Finding the biaxial strain in the (0001) plane that gives GaBP2 (R3m) a chosen volume per atom

This section searches for the biaxial strain in the (0001) plane that brings the volume per atom of GaBP2 (R3m) to 16.44 Å³, to within 0.04 Å³, using PBE+D3(BJ) calculations in Quantum ESPRESSO. Only the settings 0, +1, +2 and +3 % are available for runs.

A first run is made at 0 %. It gives 15.62 Å³. Here the value is too low, and stretching a crystal usually gives it more volume. This points to +2 % as the next setting, which yields 16.15 Å³.

A straight line through the last two runs reaches the target at about +3.1 %. The nearest available setting is +3 %, which gives 16.42 Å³. The result lies within the tolerance, and the search stops here.